# Dependence of the density of Sn (P6_3/mmc) on biaxial strain in the (11-20) plane

At what biaxial strain in the (11-20) plane does the density of Sn (P6_3/mmc) equal 5.727 g/cm³ to within 0.010 g/cm³? This is determined by PBEsol calculations in VASP. Only the settings -3, -2, -1 and 0 % can be computed.

Starting at 0 %, the result is 5.651 g/cm³. It is known that stretching a crystal usually lowers its density. With the present value too low, the next run uses -2 % and gives 5.798 g/cm³. The linear estimate based on the last two runs is -1.0 %. At -1 %, the nearest setting available, the result is 5.725 g/cm³. The tolerance is met, and no further runs are needed. The search took three runs.